Screening of crystals of space group Pmn2_1 for a given estimated Vickers hardness

The aim was to find which of 11 crystals of space group Pmn2_1 has an estimated Vickers hardness of 3.42 GPa, within 0.10 GPa. Candidates were calculated one after another using PET-OMat-S in UPET 0.3.1. The table below lists the volume per atom of each candidate, taken from earlier calculations.

```
candidate     volume per atom (Å³)
Ga2AsP                      22.290
GaAlAs2                     23.672
Ga2SbAs                     26.781
Ga2In4Sb3As3                30.827
In2AsP                      28.001
GaBPN                       11.905
AlInAs2                     26.334
GaAlSb2                     30.144
In2SbAs                     32.942
Al2SbAs                     26.681
GaIn2Sb2As                  31.893
```

In earlier results for crystals of space group Pmn2_1, crystals whose volume per atom is larger mostly have a lower estimated Vickers hardness. We rely on this trend when selecting candidates.

We started with Ga2AsP, which gave 6.55 GPa. The value was too high. The next candidate, Ga2SbAs, has a larger volume per atom of 26.781 Å³, and it gave 4.98 GPa. Drawing a straight line through the last two results gives a volume per atom of about 31.243 Å³ for the target. We chose Ga2In4Sb3As3, at 30.827 Å³, and obtained 3.62 GPa. The last two results define a straight line that reaches the target at a volume per atom of about 31.422 Å³. The nearest remaining candidate, GaIn2Sb2As with 31.893 Å³, gave 3.48 GPa. It is therefore the crystal that was looked for. The search required four runs.